**Finding the biaxial strain in the (010) plane that gives Li4BrCl3 (C2/m) a chosen minimum direct gap**

This section searches for the biaxial strain in the (010) plane that gives Li4BrCl3 (C2/m) a minimum direct gap of 6.715 eV, within 0.030 eV, using r2SCAN in VASP. The geometries used here come from an earlier relaxation with PBEsol. The available settings are -2.4, -1.2, 0, +1.2 and +2.4 %. Calculations at any other setting cannot be requested.

We start at +1.2 % and obtain 6.416 eV. Since the result is too low and a single point says nothing about the direction, we add a run at 0 %, which gives 6.576 eV.

From a straight line through the last two points, the target should lie near -1.0 %. The nearest setting we can use is -1.2 %, and it gives 6.699 eV. With that, the target is reached within the tolerance and the workflow stops.

The runs from this workflow are gathered in the table below, in the order of execution.

```
strain (%)	minimum direct gap (eV)
1.2	6.416
0	6.576
-1.2	6.699
```